### Identifying, among sheets that contain tellurium, a crystal with the required electron affinity

To identify, among 12 sheets that contain tellurium, a crystal with an electron affinity of 4.118 eV to within 0.050 eV, LAK calculations in VASP 6.6.1 are carried out for one candidate after another. The geometries used here are those obtained from an earlier relaxation with PBE. From earlier work, the band gap is available for each of the candidates, and is collected in the following table.

| candidate | band gap (eV) |
|---|---|
| BiSb3Te6 | 0.983 |
| Bi4Te3S3 | 0.900 |
| Sc4Te3Se3 | 1.147 |
| Bi2Sb2TeSe5 | 1.080 |
| InTe | 1.903 |
| Hf4Te3Se2S3 | 0.316 |
| Bi2Sb2Te3Se3 | 0.780 |
| WMoTe4 | 1.176 |
| Bi2Te3 | 1.360 |
| InBiTeSe2 | 0.217 |
| WMoTe2S2 | 1.400 |
| Sb2Te3 | 0.925 |

In earlier results for sheets that contain tellurium, the band gaps and electron affinities have mostly moved in opposite directions, a larger band gap usually meaning a smaller electron affinity. The selection follows this pattern. The first candidate is InTe, whose electron affinity comes out at 3.714 eV. The next candidate, WMoTe2S2, has a smaller band gap, namely 1.400 eV, since the last result was too low. Its value is 3.615 eV. Against expectation, WMoTe2S2 lies further from the target than before, which shows that the band gap alone does not decide the outcome. We proceed with the search. Being too low, the result points towards a smaller band gap. The choice falls on BiSb3Te6 (0.983 eV), which gives 4.136 eV. This is the crystal that was looked for, and no further candidates need be examined.